Problem: which of the 14 crystals that contain tantalum has a minimum direct gap of 3.943 eV, to within 0.100 eV? The minimum direct gap is calculated with r2SCAN+D3(BJ) in the unnamed code, one candidate at a time.

The following table lists the formation energy for each candidate, taken from earlier calculations.

\begin{tabular}{lrr}
\hline
candidate & structure & formation energy (eV/atom) \\
\hline
ScTaO4 & C2/c & -3.47 \\
TaBr3O & C2/m & -1.81 \\
Ta3VO10 & Pm & -2.90 \\
Sr2ScTaO6 & C2/c & -3.55 \\
Ca2LuTaO6 & P4/mmm & -3.23 \\
ScTaO4 & P2/c & -3.51 \\
TaAlO4 & P-4m2 & -3.01 \\
Ta2S5 & C2/c & -1.00 \\
TaBiC2 & P6\_3mc & 0.61 \\
Ta3SbO10 & Pmm2 & -2.65 \\
NaTaO2 & P6\_3/mmc & -2.49 \\
TaBO4 & I4\_1/amd & -2.96 \\
Ta3NbO10 & Pm & -3.02 \\
LiTaO3 & R-3c & -2.95 \\
\hline
\end{tabular}

In earlier results for crystals that contain tantalum, the formation energy and minimum direct gap mostly move in opposite directions, a higher formation energy going with a smaller minimum direct gap. This shapes the choice.

The calculation for Ta2S5, taken first, gives 0.686 eV. Since the value falls short of the target, we choose a lower formation energy: Sr2ScTaO6 (-3.55 eV/atom), which gives 3.997 eV. The result agrees with the target of 3.943 eV within the tolerance, so this is the crystal sought.